We have 11 cadmium-doped crystals and want the one whose substitution energy is 2.3 eV, give or take 0.2 eV. Using PBEsol in the unnamed code, we compute the substitution energy candidate by candidate.

We start from known values. Earlier calculations give the following distances to the site's neighbours:

| candidate | crystal structure | defect | mean distance to neighbours (Å) |
|---|---|---|---|
| ZnCu2GeTe4 | I-4 | Cd-doped, cell of 32 atoms | 2.765 |
| TiV3Al2C2 | P3m1 | Cd-doped, cell of 32 atoms | 2.853 |
| WSi2 | I4/mmm | Cd-doped, cell of 27 atoms | 2.685 |
| Si2N2O | Cmc2_1 | Cd-doped, cell of 40 atoms | 2.105 |
| GaIn4Sb5 | R3m | Cd-doped, cell of 30 atoms | 2.771 |
| InGaZnO4 | R3m | Cd-doped, cell of 28 atoms | 2.129 |
| NbInO4 | P2/c | Cd-doped, cell of 24 atoms | 2.243 |
| In3Ag4Au | P-6m2 | Cd-doped, cell of 32 atoms | 3.227 |
| SrCu2Sb2 | Cmme | Cd-doped, cell of 30 atoms | 2.688 |
| GaCuHg2Se4 | I-42m | Cd-doped, cell of 32 atoms | 2.627 |
| MnCuO2 | C2/m | Cd-doped, cell of 36 atoms | 2.215 |

Earlier results give a guide for cadmium-doped crystals: when the distance to the site's neighbours is larger, the substitution energy is mostly lower.

1. The first candidate is Cd-doped InGaZnO4, and its substitution energy comes out as 3.9 eV.
2. Above the target, so we choose Cd-doped NbInO4, whose distance to the site's neighbours of 2.243 Å is larger, and obtain 3.1 eV.
3. That is too high, so next we take a crystal with a larger distance to the site's neighbours: Cd-doped GaCuHg2Se4, whose distance to the site's neighbours is 2.627 Å. It gives -0.7 eV.

Let's close this search. Our rule and the runs so far tell us the right crystal should sit between 2.243 Å and 2.627 Å in distance to the site's neighbours. There is no remaining candidate in that interval. Of everything we computed, Cd-doped NbInO4 came closest, with 3.1 eV.